We want to find, among 14 crystals of space group Amm2, one with an effective hole mass of 1.31 mₑ, give or take 0.06 mₑ. Candidates are calculated one after another with PBEsol in CP2K. The crystal structures were relaxed beforehand with r2SCAN.

From previous calculations, the minimum direct gap of each candidate is as follows.

```json
[
  {"candidate": "AlGa3As3P", "minimum direct gap (eV)": 0.8},
  {"candidate": "HfTiPb2O6", "minimum direct gap (eV)": 2.7},
  {"candidate": "KScTi2O6", "minimum direct gap (eV)": 2.9},
  {"candidate": "KScHf2O6", "minimum direct gap (eV)": 3.6},
  {"candidate": "KHf2AsO6", "minimum direct gap (eV)": 3.7},
  {"candidate": "TaPb2BiO6", "minimum direct gap (eV)": 1.9},
  {"candidate": "BaSn2PbO6", "minimum direct gap (eV)": 1.6},
  {"candidate": "KScSn2O6", "minimum direct gap (eV)": 1.9},
  {"candidate": "KYSn2O6", "minimum direct gap (eV)": 2.0},
  {"candidate": "Y5GaN6", "minimum direct gap (eV)": 0.7},
  {"candidate": "KYTi2O6", "minimum direct gap (eV)": 2.7},
  {"candidate": "BaHf2PbO6", "minimum direct gap (eV)": 3.9},
  {"candidate": "Sc5GaN6", "minimum direct gap (eV)": 1.4},
  {"candidate": "KYHf2O6", "minimum direct gap (eV)": 4.4}
]
```

Among crystals of space group Amm2, a larger minimum direct gap has mostly gone with a larger effective hole mass in earlier results. We use this to choose the next candidate.

We start with Sc5GaN6, which gives 0.36 mₑ. Too low, then, so we look for a larger minimum direct gap and pick KScTi2O6 (2.9 eV). The result is 1.60 mₑ. Too high, then, so we look for a smaller minimum direct gap and pick KYSn2O6 (2.0 eV). The result is 1.43 mₑ. From a straight line through the last two results, the minimum direct gap we want is about 1.4 eV. The nearest remaining candidate is BaSn2PbO6 (1.6 eV), giving 1.34 mₑ. That makes this the crystal we were after, and the search is complete.